Using PBEsol in VASP, we looked for the share of Zn replaced by Cd at which the density of Zn3WN4 (Pmn2_1) equals 7.465 g/cm³ to within 0.020 g/cm³. Runs are only possible at the following settings: 0, 16.7, 66.7, 83.3 and 100 %.

Starting from 100 %, the result is 7.896 g/cm³. Since the extreme setting we began with gave a value that was too high, the search could only proceed in one direction. Running 66.7 % next gave 7.829 g/cm³. The change was in the right direction but not large enough, so the next run at 0 % goes further and gives 7.475 g/cm³. This meets the tolerance, and the search is finished.